At which pressure does the mean nearest-neighbour distance of Al2In (I4/mmm) reach 2.8412 Å, within 0.0060 Å? Calculations with PBEsol in VASP answer this. Calculations are available only at the following settings: 0, 4, 8 and 12 GPa.

At 0 GPa, the first calculation gives 2.8870 Å. The value so far is too high. Since pressure usually brings the atoms closer together, the next setting should lie on the side this indicates, so we try 8 GPa. It gives 2.7983 Å. If we draw a straight line through the last two results, it meets the target near 4.1 GPa. We run at 4 GPa, the closest setting available, and obtain 2.8375 Å. The result lies within the tolerance, so no further runs are needed.

To summarize, the table that follows gives each run in turn, in the order in which they were made.

\begin{tabular}{lr}
\hline
pressure (GPa) & mean nearest-neighbour distance (Å) \\
\hline
0 & 2.8870 \\
8 & 2.7983 \\
4 & 2.8375 \\
\hline
\end{tabular}